Which of the crystals that contain hafnium has the wanted elastic constant C11

The target is an elastic constant C11 of 143 GPa, within 2 GPa. The candidates are 9 crystals that contain hafnium. They are calculated one after the other with PBE+D3(BJ) in VASP.

The table lists the formation energy of each candidate from earlier calculations.

```
candidate  structure  formation energy (eV/atom)
ZrHfS4         P-3m1                     −1.6792
HfAsI           P3m1                     −0.8216
Hf3Se2S4       P-3m1                     −1.5749
Hf2TiSe6       P-3m1                     −1.2468
HfPI            P3m1                     −0.9083
HfS2          P6_3mc                     −1.6920
HfSnSe4        P-3m1                     −0.8473
ZrHfSe2S2       P3m1                     −1.5097
HfTiS4         P-3m1                     −1.5287
```

The choice is guided by earlier results. For crystals that contain hafnium, a higher formation energy mostly means a lower elastic constant C11. For the first candidate, Hf2TiSe6, the elastic constant C11 is 115 GPa. Too low. Next comes HfS2, whose formation energy is lower at −1.6920 eV/atom. Its result is 144 GPa. HfS2 meets the target with 144 GPa. That took two runs.